## Tuning the band gap of SrZrN2 (R-3m) by biaxial strain in the (0001) plane

The task is to locate the biaxial strain in the (0001) plane for which the band gap of SrZrN2 (R-3m) equals 0.449 eV, with a tolerance of 0.010 eV. All runs use SCAN in VASP. Before these calculations, all structures had been relaxed using LDA. Runs can be carried out at -2.4, -1.6, -0.8 and 0 %, and at no other settings.

At -0.8 %, the initial calculation yields 0.473 eV. This is above the target, and a single run does not show in which direction to move, so a second run is made at 0 %. It gives 0.523 eV.

Because the last change led away from the target, the next setting, -1.6 %, lies on the other side. It gives 0.418 eV. The target 0.449 eV falls between the results for -1.6 % and -0.8 %, which are adjacent settings. Both miss the tolerance. Closest: -0.8 %, at 0.473 eV. A straight line between the two results crosses the target near -1.15 %.